The question addressed here is at which pressure the density of YScAlN3 (Amm2) reaches 5.011 g/cm³, within 0.020 g/cm³, and calculations with GPAW 26.7.0 at the PBEsol level are used to answer it. It should be kept in mind that the available settings are limited to 0, 4, 8 and 12 GPa.

The first run, at 4 GPa, gives 4.899 g/cm³. The result so far was too low, and since pressure raises the density, the next run used 12 GPa, which gave 5.093 g/cm³.

A linear estimate based on the two latest runs gives roughly 8.6 GPa, and the calculation at the closest available setting, 8 GPa, returns 5.001 g/cm³. Since this meets the target of 5.011 g/cm³ within the tolerance, the search ended here, having required three runs in all.